This search goes through 8 crystals of space group Fmm2 that contain nitrogen, calculating one minimum direct gap at a time with vdW-DF-cx in SIESTA, until one comes within 0.1 eV of 4.4 eV.

For each candidate we already have the mean nearest-neighbour distance from previous calculations:

```
candidate     mean nearest-neighbour distance (Å)
Rb2Zr2Au2PN3                               2.2355
ScB2N3                                     1.5559
In2B3N5                                    1.5840
InB2N3                                     1.5727
BN                                         1.4583
Rb2Hf2Au2PN3                               2.2247
Rb2Ti2Au2PN3                               2.1577
AlB2N3                                     1.5262
```

We can narrow the search with a trend seen in earlier results for crystals of space group Fmm2 that contain nitrogen: those with a larger mean nearest-neighbour distance mostly have a smaller minimum direct gap. The search starts with Rb2Ti2Au2PN3, which gives 0.9 eV. Since the result is below the target, we look for a smaller mean nearest-neighbour distance. BN, at 1.4583 Å, gives 4.4 eV. This result meets the tolerance, so this crystal is the one we wanted.